I looked for a crystal among 10 crystals that contain gallium with a band gap of 0.349 eV, give or take 0.080 eV. Each candidate was calculated in turn with PBE+D3(BJ) in CP2K 2026.2. I collected the mean nearest-neighbour distance of the candidates from earlier calculations in this table:

| candidate | structure | mean nearest-neighbour distance (Å) |
|---|---|---|
| GaIn2AsP2 | I-4m2 | 2.4968 |
| AlGaIn2Sb4 | R3m | 2.7253 |
| GaAlN2 | P3m1 | 1.9095 |
| AlGaIn2As4 | R3m | 2.5223 |
| GaBP2 | P-4m2 | 2.1000 |
| Ga2O3 | C2/m | 1.8877 |
| Ga2In4SbAs5 | C2 | 2.5866 |
| Ga2In2Bi3As | R3m | 2.7287 |
| Al2GaSb3 | P3m1 | 2.6671 |
| GaIn2Sb3 | Imm2 | 2.7297 |

I chose the next candidate using a trend from earlier results for crystals that contain gallium: where the mean nearest-neighbour distance is larger, the band gap is mostly smaller.

For GaIn2Sb3, the first one I calculated, the band gap is 0.000 eV. That is too low, so next is a crystal with a smaller mean nearest-neighbour distance: Ga2In4SbAs5, with 2.5866 Å. It gives 0.000 eV. Since the result is below the target, I picked GaIn2AsP2, with a smaller mean nearest-neighbour distance of 2.4968 Å. Its result is 0.342 eV. That matches the target of 0.349 eV within the tolerance, so this crystal is the one, found after three runs.